At which biaxial strain in the (001) plane does the minimum direct gap of GaN (zinc blende) reach 1.548 eV, within 0.009 eV? This is answered with PBE calculations in PySCF. The calculations are limited to -0.75, 0, +0.75 and +1.5 %, and no other settings are possible.

The first run, at 0 %, gives 1.530 eV. The result lies below the target. To find the direction, a second point is calculated at +1.5 %. It gives 1.347 eV. The direction was wrong, so we turn around and run at −0.75 %. The result is 1.553 eV. This is within the tolerance, so the search stops here.